# Determination of the strain along [0001] under uniaxial stress at which AlBAs2 (R3m) reaches a target maximum zone-centre phonon frequency without LO shift

The question is at which strain along [0001] under uniaxial stress the maximum zone-centre phonon frequency without LO shift of AlBAs2 (R3m) equals 605.1 cm⁻¹, to within 2.0 cm⁻¹. It is answered by LDA calculations carried out in VASP 6.6.1. Runs are available only at the following settings: -1.5, 0, +1.5 and +3 %.

At 0 %, the calculated value is 639.4 cm⁻¹. The value is too high, and the direction of change is not yet known. A second run at −1.5 % gives 653.9 cm⁻¹.

A straight line through the two most recent results crosses the target at approximately +3.5 %. Calculated at +3 %: 606.2 cm⁻¹. This meets the target within the tolerance, which concludes the search.